Which of 11 crystals that contain boron has an elastic constant C11 of 158 GPa, within 20 GPa? To answer this, the elastic constant C11 is computed with PET-OMat-S, using UPET, for one candidate at a time.

The table below lists the volume per atom of each candidate, taken from earlier calculations.

| candidate | structure | volume per atom (Å³) |
|---|---|---|
| FeCoB2 | I-4m2 | 7.904 |
| InBAsN | P3m1 | 15.267 |
| B3AsPN | P3m1 | 10.597 |
| ReBC | P6_3mc | 8.755 |
| Ti4BS2N | P-3m1 | 12.744 |
| ZrWB4 | P-6m2 | 10.107 |
| NbRuB | P-62m | 12.444 |
| In5B2As3P4 | R3m | 23.427 |
| Al8Si5B | R-3m | 20.000 |
| La2Pt3Ru3B4 | P6/mmm | 14.200 |
| LuBO3 | R-3c | 11.325 |

Earlier results for crystals that contain boron indicate that the volume per atom and the elastic constant C11 mostly move in opposite directions. Candidates with a larger volume per atom are therefore expected to have a lower elastic constant C11.

The first candidate is Al8Si5B, whose elastic constant C11 comes out as 90 GPa. The value falls short of the target. The next choice is La2Pt3Ru3B4, which has a smaller volume per atom of 14.200 Å³, and the calculation gives 307 GPa. Since the result is above the target, a crystal with a larger volume per atom is chosen next. This is InBAsN, whose volume per atom is 15.267 Å³, and its result is 200 GPa. The search ended without a match. Judging from the results so far and the rule that guided the search, the sought crystal should have a volume per atom between 15.267 Å³ and 20.000 Å³, but none of the untried candidates falls in that range. The closest result, 200 GPa, belonged to InBAsN.